We search for the pressure that brings the band gap of Li3Sb (Fm-3m) to 1.49 eV, with a tolerance of 0.01 eV. Each run uses G0W0@PBE in ABINIT. Before the calculations, each structure was relaxed using PBEsol. The calculations can be set up for the following settings and no others: 0, 3, 6 and 9 GPa.

A first run at 0 GPa returns 1.38 eV. The first result, taken at an end of the range, was too low. This leaves only one direction open. Running with 6 GPa gives 1.45 eV. The linear estimate from the last two runs is about 9.4 GPa. We use the closest setting, 9 GPa, and get 1.49 eV. This falls within the tolerance. The search is complete after three runs.